At what biaxial strain in the (010) plane does the maximum zone-centre phonon frequency without LO shift of Mg3AsP (Pmm2) reach 384 cm⁻¹, to within 2 cm⁻¹? We answer this with calculations using PBEsol in VASP 6.6.1. Calculations can only be run at the following settings: -3, -1.5, 0, +1.5 and +3 %.

Starting at 0 %, we obtain 364 cm⁻¹. That value is too low, but a single run does not show in which direction to move. A second run at +1.5 % gives 355 cm⁻¹. A linear estimate from the last two runs puts the target at about −3.3 %. The nearest setting we can use is −3 %, giving 385 cm⁻¹. This is within the tolerance, so the search stops here.

Below is a summary of all the runs, kept in the order in which they were made.

```
strain (%)	max. phonon at Γ, no LO shift (cm⁻¹)
0	364
1.5	355
-3	385
```